I looked for the biaxial strain in the (001) plane at which Re3S4Cl (P-1) has a minimum direct gap of 1.26 eV, allowing 0.01 eV either way, using PBE+D3(BJ) in GPAW. The calculations can only be carried out at -3, -1.5, 0, +1.5 and +3 %, so the answer is limited to these settings.

The calculation at 0 %, the first of the series, gave 1.24 eV.

The result is too low, but a single run cannot indicate the direction. A second run at +1.5 % gave 1.26 eV.

With this result the target is met within the tolerance, after two runs.